Finding the pressure that gives LiV4BiO12 (P-1) the wanted effective hole mass

So here's the problem: for LiV4BiO12 (P-1), what pressure gives an effective hole mass of 0.94 mₑ, to within 0.01 mₑ? We'll work it out with LAK calculations in VASP. The set of possible runs is limited to 0, 2.5, 5 and 7.5 GPa.

We start at 0 GPa and get 1.15 mₑ. So the opening run was at the edge of the range, and it gave too high a value. There is no room to go further out, which means every remaining candidate is on one side. We take 5 GPa next and get 0.94 mₑ. That is within the tolerance, so the search ends here, after two runs.